Using PBE in CP2K 2026.2, we calculate the maximum zone-centre phonon frequency without LO shift of 12 crystals of space group P-4m2 one by one until a value of 173 cm⁻¹, within 20 cm⁻¹, is found.

As a starting point, earlier calculations supply the volume per atom of each candidate, summarised below.

| candidate | volume per atom (Å³) |
|---|---|
| ZrSiC2 | 13.452 |
| ZrGeO4 | 11.152 |
| RbCaScN2 | 24.431 |
| GaAlN2 | 11.232 |
| GePb3 | 38.601 |
| TaSiGe2 | 24.042 |
| ZnCdSe2 | 26.827 |
| In2SbP | 31.486 |
| Ge3C | 17.758 |
| GePb2C | 25.910 |
| SiGe2Pb | 27.277 |
| HfSiSe4 | 23.375 |

Among crystals of space group P-4m2, a larger volume per atom mostly goes with a lower maximum zone-centre phonon frequency without LO shift, as earlier results show. This tells us which candidates to try first.

The first candidate is ZrGeO4. Its maximum zone-centre phonon frequency without LO shift is 674 cm⁻¹. To bring the value down, the next candidate is In2SbP, with a larger volume per atom, namely 31.486 Å³. Its result is 262 cm⁻¹. A linear estimate based on the last two points places the target at a volume per atom of roughly 35.879 Å³. We therefore calculate GePb3, whose volume per atom of 38.601 Å³ is closest, and obtain 161 cm⁻¹. This value lies within the tolerance of the target, so this crystal is the one we were looking for.